Calculations with MACE-MPA-0+D3(BJ) in MACE were used to find which of 13 crystals of space group I4_1/amd has a volume per atom of 28.9 Å³, within 0.5 Å³. We calculated one candidate at a time.

The candidates and their known mean atomic mass are listed below.

\begin{tabular}{lr}
\hline
candidate & mean atomic mass (u) \\
\hline
H2O & 6.00 \\
CaCu2O2 & 39.83 \\
InPO4 & 34.96 \\
YAlN2 & 35.98 \\
YAsO4 & 37.97 \\
ScAgO2 & 46.21 \\
NaScO2 & 24.99 \\
YInN2 & 57.94 \\
CsReO4 & 63.85 \\
AuBr & 138.44 \\
HfTiO4 & 48.39 \\
LaPO4 & 38.98 \\
TiO2 & 26.62 \\
\hline
\end{tabular}

For crystals of space group I4_1/amd, earlier results indicate that the volume per atom is mostly larger where the mean atomic mass is higher. The choice of candidates follows this trend. The first candidate was YInN2, with a volume per atom of 13.6 Å³. Since the value was below the target, we chose a crystal with a higher mean atomic mass. The choice was AuBr, at 138.44 u, which gave 28.6 Å³. It is therefore the crystal that was looked for. The search required two runs.